We seek the biaxial strain in the (010) plane at which W2MoSi6 (C222) has a density of 8.639 g/cm³ (tolerance 0.010 g/cm³). The density is calculated with PBEsol, using VASP. The available settings are -1, -0.5, 0, +0.5 and +1 %. Runs cannot be performed anywhere else.

At 0 % the result is 8.771 g/cm³.

The current result is too high. Given that stretching a crystal usually lowers its density, +1 % is the sensible next choice, and it yields 8.640 g/cm³. This falls within the tolerance, which ends the search.